We want the biaxial strain in the (0001) plane at which FeNiSi2O6 (R-3) has a density of 4.035 g/cm³. A tolerance of 0.006 g/cm³ is allowed. The runs use PBE in VASP 6.6.1. The setting is limited to a fixed set. It can take -1, 0, +1 and +2 %, and nothing in between.

We start at 0 %. The result is 4.074 g/cm³. The current result is too high. We know that stretching a crystal usually lowers its density. So we move to +1 %. The result there is 4.031 g/cm³. This meets the target of 4.035 g/cm³. The search took two runs.